Finding the share of Nb replaced by V that gives TaNbN (Cm) the wanted volume per atom

We want the share of Nb replaced by V at which TaNbN (Cm) has a volume per atom of 12.94 Å³, within 0.07 Å³. The calculations for this are done with r2SCAN in VASP 6.6.1. One practical point before we go on: calculations can be done only at 0, 33.3, 66.7 and 100 %.

The first run, at 66.7 %, gives 12.46 Å³. The result is too low, but a single run does not show which way to move. A second run at 0 % gives 13.40 Å³. A straight line through the last two runs reaches the target at about 33 %. The nearest setting available is 33.3 %, and it gives 12.93 Å³. This falls within the tolerance, so the search is finished.

For an overview, the following table collects all the runs in the order they were carried out.

```
share replaced (%)  volume per atom (Å³)
66.7                               12.46
0                                  13.40
33.3                               12.93
```